We are given 11 crystals that contain nitrogen and wish to find one whose density lies within 0.30 g/cm³ of 10.96 g/cm³. The density is computed for a single candidate at a time, with r2SCAN in the unnamed plane-wave code. The known mean atomic masses of the candidates are these.

```
candidate	mean atomic mass (u)
HfMoN2 (P-3m1)	75.6
Ga2AsN (P3m1)	57.1
Al4As2PN (R3m)	37.8
TaMo2N3 (P-62m)	69.1
Sc2GaN3 (P-3m1)	33.6
YZrN2 (R-3m)	52.0
Ta2Nb2VN5 (P-6m2)	66.9
AgTeCN (R3m)	65.4
AlIn6BP6N2 (Imm2)	58.8
HfTi3N4 (P4/mmm)	47.3
Ti2CN (R3m)	30.4
```

Earlier results for crystals that contain nitrogen show that those with a higher mean atomic mass mostly have a higher density. We use this to guide the choice.

1. We begin with Al4As2PN, and its density is found to be 3.32 g/cm³.
2. That is too low, so we turn to a crystal with a higher mean atomic mass: HfMoN2, whose mean atomic mass is 75.6 u. It gives 11.51 g/cm³.
3. A straight line through the last two results puts the target at a mean atomic mass of about 73.1 u. Of the candidates left, TaMo2N3 (69.1 u) comes nearest, and it gives 11.12 g/cm³.

With this result we have found the crystal sought, and the search ends.